The task is to find which of 12 crystals that contain manganese has a maximum atomic spin moment of 3.00 μB, within 0.04 μB. For this, the maximum atomic spin moment of one candidate after another is calculated with r2SCAN, using GPAW 26.7.0. Before these calculations, the crystal structures had been relaxed with PBEsol. The density of states near the Fermi level of each candidate is known from earlier calculations and is listed in the following table.

| candidate | structure | DOS within 0.2 eV of the Fermi level (states/eV per atom) |
|---|---|---|
| MnRuAs | P-62m | 0.3 |
| MnFe2Ge | Heusler | 0.9 |
| Mn2Co3Au3 | P-4m2 | 0.5 |
| MnCoNiGe | F-43m | 0.4 |
| MnAs | NiAs type | 0.5 |
| MnNiSb | half-Heusler | 0.2 |
| Mn4Co2SiPb | P-4m2 | 0.8 |
| MnO | rock salt | 0.2 |
| MnZnTe2 | R-3m | 0.4 |
| Mn3N2 | I4/mmm | 0.6 |
| MnCo7 | P4/mmm | 0.7 |
| Na2MnCoAs2 | P-4m2 | 0.6 |

The choice of candidates can be guided by earlier results for crystals that contain manganese. In those, the maximum atomic spin moment was mostly smaller when the density of states near the Fermi level was higher.

The first candidate is MnO, for which a maximum atomic spin moment of 4.38 μB is obtained. A higher density of states near the Fermi level should bring the value down, so MnCo7 is chosen, with 0.7 states/eV per atom. Its result is 3.03 μB. This result lies within the tolerance, and the search among the crystals is stopped here after two runs.